For La2O3 (P-3m1), the question is which biaxial strain in the (0001) plane gives a static permittivity of 23.5, to within 0.1. It is answered with PBEsol calculations in Quantum ESPRESSO. The choice of setting is confined to -3, -2, -1 and 0 %.

A first run at 0 % yields 25.4. The first run used a setting at one end of the available range, and its value was too high. Only settings on one side therefore remain, and the next is −1 %, which gives 24.4.

By a linear estimate the target lies at about −1.9 %. The nearest setting is −2 %, and it returns 23.5. That meets the target of 23.5 within the tolerance, and the search stops after three runs.

The complete set of runs, listed in the order performed, is as follows.

```
strain (%)  static relative permittivity
0                                   25.4
−1                                  24.4
−2                                  23.5
```